For GaN (zinc blende), we search for the share of Ga replaced by B that gives a mean nearest-neighbour distance of 1.66 Å, with a tolerance of 0.02 Å. The calculations use PBEsol in VASP. Runs can only be done at the following settings: 0, 25, 50, 75 and 100 %.

We start at 50 % and get 1.70 Å. The value is above the target, but from a single run we cannot tell the direction. A second run at 0 % gives 1.95 Å. That step went in the wrong direction. Going to the other side, at 75 %, we get 1.65 Å. This value is close enough to the target, and we stop after three runs.